At which biaxial strain in the (001) plane does the density of Mg10InTl (C2) reach 3.42 g/cm³, within 0.01 g/cm³? Calculations with PET-MAD-S 1.6 in UPET answer this. Only the settings -3.6, -2.4, -1.2 and 0 % are available for runs.

The first run, at -1.2 %, gives 3.47 g/cm³. It is known that stretching a crystal usually lowers its density. As the value obtained so far is too high, the search moves to 0 %, and the result there is 3.43 g/cm³. The result lies within the tolerance, and the search stops here.